The biaxial strain in the (001) plane giving La2YAl3O9 (Cmmm) a mean nearest-neighbour distance of 2.0487 Å (within 0.0020 Å) is sought. Each run uses PBE in Quantum ESPRESSO 7.5. Runs are available only at -1.6, -0.8, 0, +0.8 and +1.6 %.

Start at 0 %. Result: 2.0397 Å. Value so far is too low. Since stretching a crystal usually moves its atoms apart, the next setting is +1.6 %, which gives 2.0534 Å. Estimate by straight line: +1.05 %. Next run at +0.8 %: 2.0474 Å. That meets the tolerance. No further runs needed.